**Search for the biaxial strain in the (0001) plane that gives YScGaN3 (P3m1) the wanted density**

For YScGaN3 (P3m1), the biaxial strain in the (0001) plane was sought at which the calculated density equals 5.787 g/cm³ within 0.020 g/cm³. All runs used SevenNet-l3i5 in SevenNet 0.13.0. Only the settings -3.6, -2.4, -1.2 and 0 % were accessible in the calculations.

The search begins at 0 %, where the result is 5.635 g/cm³. The value obtained so far is too low. Since stretching a crystal usually lowers its density, the next run uses −2.4 %, which gives 5.830 g/cm³. A run at −1.2 %, between −2.4 % and 0 %, whose results enclose the target, gives 5.729 g/cm³. Between the adjacent settings −2.4 % and −1.2 % the results enclose 5.787 g/cm³ without either lying within the tolerance. A linear estimate between them gives about −1.9 %. The closest of the computed results is 5.830 g/cm³, obtained for −2.4 %.